Which of the films with (10-10) faces that contain titanium has the wanted surface energy

Using SevenNet-l3i5 in SevenNet 0.13.0, candidates among 10 films with (10-10) faces that contain titanium are calculated one by one until one has a surface energy within 0.06 J/m² of 1.60 J/m².

The mean nearest-neighbour distance of each candidate is known from earlier calculations:

| candidate | crystal structure | film | mean nearest-neighbour distance (Å) |
|---|---|---|---|
| HfTi2CN2(10-10) | P-3m1 | 8.0 Å | 2.0319 |
| HfTi2N3(10-10) | P-3m1 | 5.3 Å | 1.9804 |
| TiSe(10-10) | NiAs type | 5.8 Å | 2.5822 |
| Ti4Al2CN(10-10) | P-3m1 | 10.4 Å | 2.2403 |
| Zr2TiN3(10-10) | P-3m1 | 5.5 Å | 2.0627 |
| Ti(10-10) | P6/mmm | 10.6 Å | 2.6174 |
| Ti3CN2(10-10) | P-3m1 | 10.4 Å | 2.0198 |
| TiNbAl2Ru4(10-10) | R-3m | 6.2 Å | 2.5322 |
| TiWN2(10-10) | P-3m1 | 9.9 Å | 2.0560 |
| TiMoN2(10-10) | P-3m1 | 5.0 Å | 2.0535 |

Guide for the choice: in earlier results for films with (10-10) faces that contain titanium, the surface energy is mostly lower where the mean nearest-neighbour distance is larger. First comes TiNbAl2Ru4(10-10). Its surface energy is 2.38 J/m². Too high. Next is Ti(10-10), chosen for its larger mean nearest-neighbour distance of 2.6174 Å, and it gives 1.64 J/m². Since this result meets the target within the tolerance, this crystal is the answer.